## A crystal with a chosen volume per atom among crystals of space group Pmm2

Which of 13 crystals of space group Pmm2 has a volume per atom of 11.2 Å³, within 0.7 Å³? The volume per atom was calculated with rev-vdW-DF2 in CP2K 2026.2, one candidate at a time. The mean atomic mass of every candidate is already known and is listed below.

```
candidate  mean atomic mass (u)
WMo3S8                     60.7
TiSiC2                     25.0
TiNbW2Si4                  77.6
GaInSbN                    80.1
Ni5PdSn2                   79.7
Cu6SnSb                    77.7
Al3InP3N                   37.8
SrPbAsI                   124.2
HfTiW2Si4                  88.3
SnGeSiC                    57.9
ZnCdTeSe                   96.1
HfSiC2                     57.6
ZrSiC2                     35.8
```

Within crystals of space group Pmm2, the mean atomic mass and the volume per atom have mostly risen together in earlier results: a higher mean atomic mass, a larger volume per atom. That helps decide where to look.

The first candidate is Cu6SnSb, whose volume per atom comes out at 15.1 Å³. Since the value is too high, the next candidate should have a lower mean atomic mass. That is WMo3S8, at 60.7 u, and it yields 18.1 Å³. The result for WMo3S8 moved away from the target, against the rule of thumb, so the mean atomic mass is not all that matters. The search continues. Since the value is too high, the next candidate should have a lower mean atomic mass. That is Al3InP3N, at 37.8 u, and it yields 18.8 Å³. With Al3InP3N the value went the wrong way, contrary to the rule of thumb. Clearly the mean atomic mass does not decide everything, and the search goes on. Since the value is too high, the next candidate should have a lower mean atomic mass. That is TiSiC2, at 25.0 u, and it yields 11.3 Å³. So this is the crystal we were after, and no further candidates need checking.